**Finding the biaxial strain in the (0001) plane at which Ni3S2 (R32) reaches a target strain normal to the plane**

I search for the biaxial strain in the (0001) plane that brings the strain normal to the plane of Ni3S2 (R32) to -1.088 % ± 0.200 %, calculating with PBE in the unnamed code. Runs are available at -3, -1.5, +1.5 and +3 % and at no other settings.

I start at -1.5 % and obtain 1.125 %.

So far the result is too high. Because a crystal that is stretched in a plane usually gets thinner across it, the next run used +1.5 %. It gives -0.963 %. That is within the tolerance, so the search ends here.